Finding a crystal with a target effective hole mass among crystals that contain copper

Which of 11 crystals that contain copper has an effective hole mass of 0.33 mₑ, within 0.05 mₑ? We calculate the effective hole mass one candidate at a time with r2SCAN in VASP. Earlier calculations give the minimum direct gap of each candidate:

```
candidate	structure	minimum direct gap (eV)
CdCu2GeSe2S2	C2	0.446
Cu3AgO2	Cmce	0.703
CuAgBi2O4	P-6m2	1.576
TlCu2Br3	Cmcm	2.211
TlCu7O4	C2/m	0.817
Li3Cu5O4	C2	1.638
LiCuCl2	R-3m	2.722
CuTeCN	P6_3mc	1.550
MgCu2GeSe4	I-4	0.521
AlInCu2O4	P2/m	1.512
Al2CuAuSe4	I-4	1.062
```

Among crystals that contain copper, a larger minimum direct gap has mostly gone with a larger effective hole mass in earlier results, and the search uses this as a guide. The first candidate is Al2CuAuSe4, and its effective hole mass comes out as 0.47 mₑ. The result exceeds the target. We move to a smaller minimum direct gap and take TlCu7O4 (0.817 eV), which yields 0.51 mₑ. Contrary to the rule of thumb, the result for TlCu7O4 is further from the target. So the minimum direct gap does not fully determine the outcome. The search goes on. To bring the value down, the next candidate has a smaller minimum direct gap. This is MgCu2GeSe4 at 0.521 eV, giving 0.30 mₑ. The result is close enough to 0.33 mₑ, and this crystal completes the search.